### Which share of Nb replaced by Au gives Nb (bcc) the wanted maximum zone-centre vibration frequency

This entry looks for the share of Nb replaced by Au at which Nb (bcc) has a maximum zone-centre vibration frequency of 156.40 cm⁻¹, within 3.00 cm⁻¹. The runs use PET-OMAD-S in UPET. Only 0, 12.5, 62.5, 87.5 and 100 % can be used as settings.

Starting at 0 % gives a value of 216.82 cm⁻¹. The search began at the end of the range. That first value was too high. So the remaining settings all lie on one side. Next comes 12.5 %, which gives 216.50 cm⁻¹.

Not far enough yet. The next setting is 87.5 %, further in the same direction. It gives 165.80 cm⁻¹. The direction was right, the distance too short. A run at 100 % gives 155.46 cm⁻¹. This is within the tolerance of the target. The search ends.